Calculations with PBE in VASP are used to find the pressure at which the lattice parameter c of ZrTi3Si4 (Pmm2) matches 4.28 Å, with a tolerance of 0.02 Å. Runs were possible at 0, 5, 10 and 15 GPa only, and the discussion below is confined to these settings.

The first calculation, at 0 GPa, gives 4.57 Å. At 10 GPa, the calculation gives 4.18 Å. This setting was selected because the preceding value was too high and because pressure usually shortens the lattice parameters. As the target is enclosed by the results at 0 GPa and 10 GPa, the search continues at 5 GPa, which lies within this interval, and gives 4.27 Å. The deviation from the target is within the tolerance. The search is accordingly complete after three runs.